The task was to set the strain along [001] under uniaxial stress so that Ba3ZrTi2O9 (Pmm2) had a volume per atom of 13.83 Å³, within 0.02 Å³. Calculations with r2SCAN in VASP 6.6.1 answered it. The available settings were -2, -1, 0, +1 and +2 %. No others could be used.

The first run was at 0 %. It gave 13.68 Å³. So far the result was too low. It is known that stretching a crystal usually gives it more volume. That pointed to +1 % as the next setting. The run gave 13.76 Å³. From the last two runs, a straight line gave about +1.9 %. We took +2 %, the closest available. It gave 13.84 Å³. The result was close enough to the target of 13.83 Å³. The search ended after three runs.

Here is the full record of runs, from first to last.

```
strain (%)  volume per atom (Å³)
0                          13.68
1                          13.76
2                          13.84
```